The surface energy of films with (11-20) faces that contain silicon: locating a target value

Among 14 films with (11-20) faces that contain silicon, one is to be found whose surface energy equals 0.41 J/m² within a tolerance of 0.04 J/m². The candidates are calculated one after another, with PET-MAD-S 1.6 in UPET.

For each candidate, the mean nearest-neighbour distance has been calculated previously. These values are collected in the table.

| candidate | crystal structure | film | mean nearest-neighbour distance (Å) |
|---|---|---|---|
| BaSi2(11-20) | P6/mmm | 16.4 Å | 2.73 |
| ZnSiSbAs(11-20) | R3m | 8.2 Å | 2.39 |
| Ga2SiTe(11-20) | P3m1 | 8.3 Å | 2.47 |
| Si7C(11-20) | P3m1 | 9.1 Å | 2.15 |
| HfSiC2(11-20) | R3m | 9.9 Å | 1.92 |
| Si3C(11-20) | R3m | 8.2 Å | 1.98 |
| Al2CuSiN4(11-20) | P-6m2 | 6.3 Å | 1.81 |
| Si6GeC(11-20) | P3m1 | 3.7 Å | 2.10 |
| SiPbC2(11-20) | R3m | 5.1 Å | 1.85 |
| V2SiS2N2(11-20) | P-6m2 | 7.5 Å | 1.97 |
| ZrSiC2(11-20) | R3m | 6.6 Å | 1.92 |
| CuSi2P3(11-20) | P3m1 | 7.5 Å | 2.20 |
| CaAl2Si2(11-20) | P-3m1 | 4.1 Å | 2.56 |
| ZnSiN2(11-20) | P3m1 | 4.6 Å | 1.74 |

The selection is guided by earlier results for films with (11-20) faces that contain silicon, in which a larger mean nearest-neighbour distance mostly accompanies a lower surface energy.

The search is begun with Si6GeC(11-20), for which 0.79 J/m² is obtained. As the result is too high, ZnSiSbAs(11-20) is taken next, its mean nearest-neighbour distance of 2.39 Å being larger. The calculation gives 0.68 J/m². A value above the target calls for a crystal with a larger mean nearest-neighbour distance. The choice falls on CaAl2Si2(11-20) (2.56 Å), which yields 0.99 J/m². The result for CaAl2Si2(11-20) has moved away from the target, contrary to the rule of thumb, so the mean nearest-neighbour distance is evidently not all that matters. The search is nevertheless continued. Since the result exceeds the target, the next candidate should have a larger mean nearest-neighbour distance. BaSi2(11-20) is chosen (2.73 Å), and 0.39 J/m² is obtained. The crystal sought has thus been found, after four runs.